# InCu7O4 (C2/m): finding the biaxial strain in the (001) plane that gives a chosen band gap

Using r2SCAN in VASP, I searched for the biaxial strain in the (001) plane that brings the band gap of InCu7O4 (C2/m) to 0.601 eV, within 0.009 eV. Runs can be done at 0, +0.75, +1.5 and +2.25 % and at no other setting.

The search began at 0 %, with a result of 0.534 eV. My first run used a setting at one end of the available range, and its value was already too low. That left only the settings on one side, so I ran +1.5 % next, which gave 0.626 eV. The last two runs put the target at about +1.09 % on a straight line. At +0.75 %, the nearest available setting, I got 0.582 eV. This search ended without a match. +0.75 % and +1.5 % are next to each other among the available settings, and their results enclose 0.601 eV, yet both fall outside the tolerance. I record +0.75 % as the closest, with 0.582 eV. Interpolating linearly between them puts the target at about +1.07 %.